This workflow searches 8 crystals of space group P4/nmm that contain oxygen for a formation energy of -2.6781 eV/atom, accepting results within 0.0900 eV/atom. Each candidate is calculated in turn with r2SCAN in the unnamed plane-wave code. Values of volume per atom from earlier calculations are available for all candidates:

| candidate | volume per atom (Å³) |
|---|---|
| BaSrTiNbO6 | 12.9 |
| MgSnO2 | 14.9 |
| LaBiTe2O | 29.6 |
| CrWSbO | 19.4 |
| NbPO5 | 12.1 |
| SmClO | 17.8 |
| CrWPO | 16.3 |
| CrWAsO | 17.4 |

The choice of candidate is guided by earlier results for crystals of space group P4/nmm that contain oxygen: in these, the volume per atom and formation energy mostly rise together, so a larger volume per atom points to a higher formation energy.

1. The search starts with CrWPO. Its formation energy comes out at -0.9629 eV/atom.
2. The result lies above the target. We therefore move to a smaller volume per atom and try NbPO5 (12.1 Å³), which gives -2.6924 eV/atom.

This crystal meets the target of -2.6781 eV/atom, which concludes the search after two runs.